The aim is to find the pressure at which TaNbC2 (P-6m2) has a minimum optical phonon frequency of 213.10 cm⁻¹, within 0.60 cm⁻¹. The runs were made with PBE in GPAW. For this question the available settings are 0, 5, 10 and 20 GPa. No other values can be computed.

The first run, at 0 GPa, gives 206.57 cm⁻¹. A result below the target from the first run, made at an extreme setting, leaves only one side of the range to explore. The search therefore moves to 10 GPa, where the value is 213.13 cm⁻¹. This is close enough to the target to fall within the tolerance, and the search finishes with two runs.